**Status of the search among crystals that contain gallium for a wanted formation energy**

The question is which of 10 crystals that contain gallium has a formation energy of -1.6608 eV/atom, within 0.1000 eV/atom. I answer it by calculating the candidates one after another with SevenNet-0 in SevenNet. The following table lists the known mean atomic mass for each candidate.

\begin{tabular}{lrr}
\hline
candidate & structure & mean atomic mass (u) \\
\hline
GaIn3N4 & Cm & 58.78 \\
LuAlGa2O6 & R3 & 43.74 \\
GaIn2As3 & I-4m2 & 87.35 \\
ScGa2BN4 & Pm & 31.41 \\
ScAl2GaO6 & Pm & 26.46 \\
Ga2O3 & C2/m & 37.49 \\
CsGaCl3 & cubic perovskite & 61.80 \\
ZnGa4CdO8 & C2/m & 41.76 \\
GaInBAs3 & P3m1 & 70.02 \\
AlGa3In2N6 & P3m1 & 45.82 \\
\hline
\end{tabular}

For crystals that contain gallium, the formation energy is mostly higher where the mean atomic mass is higher, according to earlier results. This guided my choice.

First I calculated ScAl2GaO6, and the formation energy is -2.8150 eV/atom.

The value is too low. So the next pick is AlGa3In2N6, whose mean atomic mass is higher, at 45.82 u. It gives -0.4051 eV/atom.

From a linear estimate over the last two runs, the mean atomic mass should be about 35.73 u. The closest remaining candidate is Ga2O3 at 37.49 u, which gives -1.8853 eV/atom.

Drawing a straight line through the two latest results suggests a mean atomic mass of roughly 38.75 u. The closest remaining crystal is ZnGa4CdO8, at 41.76 u, which yields -1.6437 eV/atom.

I therefore ended the search here, since this is the crystal I set out to find.